Among 12 films that contain arsenic, I want the one whose ionisation energy comes to 7.7 eV within 0.1 eV. The ionisation energy is calculated with PBEsol in VASP 6.6.1, candidate by candidate.

For each candidate the mean nearest-neighbour distance is already known from earlier calculations, as follows.

| candidate | crystal structure | film | mean nearest-neighbour distance (Å) |
|---|---|---|---|
| Si2Ge2AsN3O2(100) | – | 10 Å, As at the surface | 1.749 |
| SrZnAsF(100) | P4/nmm | 6.1 Å | 2.412 |
| Cd2As2O7(110) | C2/m | 10.9 Å | 1.803 |
| Al4GaAsP4(010) | Cm | 5.8 Å | 2.351 |
| AlIn2Sb2As(11-20) | P3m1 | 6.6 Å | 2.655 |
| Mg2As2O7(110) | C2/m | 5.1 Å | 1.757 |
| AlInAs2(11-20) | R3m | 4.2 Å | 2.476 |
| GaIn2AsP2(100) | Imm2 | 8.2 Å | 2.454 |
| Ga2AsP(100) | P-4m2 | 9.8 Å | 2.374 |
| Ga3AsP2(010) | Imm2 | 11.7 Å | 2.356 |
| Ga3Sb2As(100) | I-4m2 | 4.2 Å | 2.514 |
| GaAlAs2(110) | Pmn2_1 | 7.2 Å | 2.500 |

I go by a trend from earlier results for films that contain arsenic: the ones with a larger mean nearest-neighbour distance mostly have a lower ionisation energy.

The first crystal I calculate is AlIn2Sb2As(11-20), with an ionisation energy of 4.9 eV.

That is below the target. I move to a smaller mean nearest-neighbour distance and take Mg2As2O7(110) (1.757 Å), which gives 7.7 eV.

It matches 7.7 eV within the tolerance, so this is the crystal I wanted.